**Tuning the lattice parameter c of B6AsP5 (Cm) by share of P replaced by Si**

Here we look for the share of P replaced by Si at which the lattice parameter c of B6AsP5 (Cm) equals 9.1308 Å, within 0.0050 Å, based on PBEsol calculations in VASP. Runs are available only at the following settings: 0, 6.67, 10 and 20 %.

The search starts at 20 %, which gives 9.2338 Å.

Since the first value, taken at one end of the available settings, was too high, the remaining candidates all lie on a single side. Next comes 6.67 %, and it gives 9.1409 Å.

The direction was right, but the step was too small. At 0 %, further along, the result is 9.1290 Å.

That falls within the tolerance, which completes the search in three runs.

An interpolation between the runs puts the point of exactly 9.1308 Å at about 1.01 %.